### Locating a target minimum direct gap for Al4Se3S (P3m1) by scanning the biaxial strain in the (0001) plane

The target is a minimum direct gap of 2.63 eV (within 0.02 eV) for Al4Se3S (P3m1). Calculations with r2SCAN+D3(BJ) in GPAW locate the required biaxial strain in the (0001) plane. Within this study, simulations are restricted to 0, +0.8, +1.6 and +2.4 %.

Initially, at 0 %, the value is 2.72 eV. Starting from the outermost setting produced a result that was too high. This leaves one side of the range, and +1.6 % is tried next, giving 2.43 eV. Next comes +0.8 %, the setting closest to the linear estimate of about +0.50 %. It gives 2.62 eV. Since this matches the target of 2.63 eV within the tolerance, no further runs are needed.